For FeSb2S4 (Pnma), the biaxial strain in the (001) plane is adjusted until the calculated strain normal to the plane lies within 0.20 % of -2.05 %. All runs use r2SCAN in VASP. Calculations are available only at the following settings: -2.4, -1.2, +1.2 and +2.4 %.

The search begins at -1.2 %, where the value obtained is 1.02 %. The setting +1.2 % is chosen next, since the value so far is too high and a crystal that is stretched in a plane usually gets thinner across it. The calculation at +1.2 % gives -1.15 %. Assuming a straight line through the last two results, the target lies near +2.2 %. The run is made at the closest available setting, +2.4 %, and gives -2.12 %. With this result the target of -2.05 % is reached within the tolerance, and the search stops.